### Adjusting strain along [001] under uniaxial stress to reach a specified band gap in MgSiO3 (C2/c)

Which strain along [001] under uniaxial stress gives MgSiO3 (C2/c) a band gap of 4.40 eV, to within 0.01 eV? This is determined by calculations with PBE+D3 in SIESTA 5.4.2. The structures used here come from an earlier relaxation with PBE. Calculations are limited to -2, -1, 0, +1 and +2 %.

At 0 %, the result is 4.44 eV. The value is too high, and a single point gives no direction. A second run at +2 % gives 4.37 eV.

A straight line through the last two runs reaches the target at about +1.1 %. The nearest available setting is +1 %, which gives 4.41 eV. This matches the target within tolerance. Three runs in total.